Pressure and the transverse speed of sound of AlIr (CsCl type): locating a target value

We want the transverse speed of sound of AlIr (CsCl type) to be 2.742 km/s, within 0.010 km/s. The question is which pressure gives this. Calculations with PBEsol in VASP answer it. The allowed settings are 0, 2.5, 5 and 10 GPa. We cannot run a calculation at any other setting.

At 0 GPa, the first calculation gives 2.716 km/s.

The first run used a setting at one end of the range, and its value is too low. Only settings on one side remain. The next run uses 2.5 GPa. It gives 2.764 km/s.

Compare the neighbouring settings 0 GPa and 2.5 GPa. One result lies above 2.742 km/s and one below. Neither is within the tolerance, so no setting fits. The nearer result belongs to 2.5 GPa: 2.764 km/s. A straight line between them meets the target at about 1.4 GPa.